## Matching a target formation energy within crystals of space group C2/m

This section identifies a crystal among 10 crystals of space group C2/m whose formation energy equals −1.8815 eV/atom within 0.0700 eV/atom. Each candidate is calculated in turn with LDA in CP2K 2026.2. Earlier calculations give the following values of volume per atom for the candidates.

| candidate | volume per atom (Å³) |
|---|---|
| SnPb2TeS2 | 26.5 |
| In2Ge2O7 | 12.6 |
| Na3ScIn2S6 | 19.9 |
| V2SeS | 13.7 |
| MgAs2O6 | 11.9 |
| ScGaO3 | 10.7 |
| Y2Sc3AlN6 | 11.5 |
| Y6ScInN8 | 13.4 |
| V2Cd2O7 | 13.6 |
| Ge6Te2Se3S | 22.1 |

Among crystals of space group C2/m, earlier results indicate that the volume per atom and the formation energy mostly rise together, with a larger volume per atom pointing to a higher formation energy. This guides the search.

The search begins with V2SeS, which yields −0.9381 eV/atom. The result lies above the target, which points to ScGaO3 with its smaller volume per atom of 10.7 Å³. It yields −2.9568 eV/atom. From a straight line through the two most recent results, the target corresponds to a volume per atom of about 12.3 Å³. The closest remaining crystal is In2Ge2O7 (12.6 Å³), with a result of −1.8974 eV/atom. This crystal is therefore the one we look for, and the search ends.